We look for the pressure at which Zn4Te2SeS (Amm2) has a density of 5.566 g/cm³, within 0.020 g/cm³, using PBEsol in Quantum ESPRESSO. We can run the calculations at 0, 2, 4 and 6 GPa, and at no other settings.

Our first run is at 6 GPa. It yields 5.851 g/cm³.

Because pressure raises the density, a value that is too high calls for 2 GPa next. This run gives 5.553 g/cm³.

That is within the tolerance, which ends the search after two runs.

Between the runs, exactly 5.566 g/cm³ is reached at about 2.17 GPa, by interpolation.